Which strain along [001] under uniaxial stress gives ZrHf2TiO8 (Cm) the wanted mean nearest-neighbour distance

The task for ZrHf2TiO8 (Cm) is to find the strain along [001] under uniaxial stress that brings its mean nearest-neighbour distance to 2.010 Å, within 0.001 Å, using PBEsol calculations in VASP. Available settings for the runs: -1.5, 0, +1.5 and +3 %, and no others.

The search starts at 0 %, which gives 1.999 Å.

With the value too low and the fact that stretching a crystal usually moves its atoms apart, +3 % is the next setting to run. It yields 2.010 Å. This meets the tolerance. Search finished.